Among 13 crystals that contain bromine, we look for a density of 2.410 g/cm³, with a tolerance of 0.100 g/cm³. The density is calculated with PBEsol in Quantum ESPRESSO 7.5, one crystal after another. For guidance, the table below gives the known mean atomic mass of each candidate.

```
candidate,mean atomic mass (u)
CsRbSiI5Br (Imm2),106.8
CsSnI2Br (Imma),117.1
FeCuBr4 (Cmmm),73.2
RbBr (zinc blende),82.7
Mg6As2PBr3 (R32),47.2
CsPbBr3 (cubic perovskite),116.0
Cu4IBr3 (P-43m),77.6
Au4BrN (I-4m2),147.0
NaCaBr3 (cubic perovskite),60.6
Na4I3Br (Pm-3m),69.1
Cu2BrCl (P-4m2),60.6
Na4BrCl3 (Pm-3m),34.8
Na2IBr (P4/mmm),63.2
```

In earlier results for crystals that contain bromine, a higher mean atomic mass usually came with a higher density. The search makes use of this. The search begins with Na4I3Br. Its calculated density is 3.654 g/cm³. We need a lower value, so we choose NaCaBr3 with its lower mean atomic mass of 60.6 u. It gives 2.899 g/cm³. The result is above the target. Next is Mg6As2PBr3, with a lower mean atomic mass of 47.2 u, which gives 3.109 g/cm³. The result for Mg6As2PBr3 moved away from the target, against the rule of thumb. So the mean atomic mass is not all that counts. We continue the search. Since the value is too high, we move to Na4BrCl3, which has a lower mean atomic mass (34.8 u). The result is 2.493 g/cm³. This crystal meets the target of 2.410 g/cm³, so the search stops after four runs.